### Choice of biaxial strain in the (100) plane for a required density in In2Si2O7 (C2/m)

The density of In2Si2O7 (C2/m) depends on the biaxial strain in the (100) plane. Target: 4.751 g/cm³, tolerance 0.006 g/cm³. Each run is a PBE calculation in VASP 6.6.1. The calculations cover 0, +0.75, +1.5 and +2.25 %. No other settings are available.

The first run is at 0 %. It gives 4.835 g/cm³. The value so far is too high. Since stretching a crystal usually lowers its density, the next setting is +0.75 %. It gives 4.795 g/cm³. The last two points, joined by a straight line, hit the target near +1.57 %. Next run: +1.5 %. Result: 4.755 g/cm³. This is within the tolerance. The search ends after three runs.

Run log, in chronological order:

```
strain (%)  density (g/cm³)
0                     4.835
0.75                  4.795
1.5                   4.755
```